In this example we ask at which biaxial strain in the (001) plane the volume per atom of Pd (fcc) reaches 14.867 Å³, within 0.010 Å³. We answer the question with calculations using r2SCAN in the unnamed plane-wave code. The calculations can be carried out only at the following settings: -3, -2, -1 and 0 %.

The first run, at 0 %, gives 14.924 Å³.

Our result is too high, and we use what is known to decide the next step. As stretching a crystal usually gives it more volume, the appropriate setting is −2 %. With it we obtain 14.795 Å³.

Assuming a straight line through the two most recent points, we expect the target at about −0.9 %. The run at −1 %, the nearest available setting, gives 14.862 Å³.

This lies within the tolerance, and we stop the search at this point.